Calculations with PBEsol, performed in VASP, are used to determine the biaxial strain in the (001) plane at which NaLiO (P4/nmm) attains a minimum optical phonon frequency of 179 cm⁻¹, within 1 cm⁻¹. Calculations can be carried out only at the following settings: -2.4, -1.6, -0.8 and 0 %.

At −2.4 %, the first run yields 198 cm⁻¹. At the limit of the range the value obtained was higher than required. The search therefore moves inward to −1.6 %, for which the calculation gives 188 cm⁻¹. The straight line through the two most recent points crosses the target at about −0.88 %. A run at −0.8 %, the nearest available setting, gives 179 cm⁻¹. This satisfies the tolerance. In total the search comprised three runs.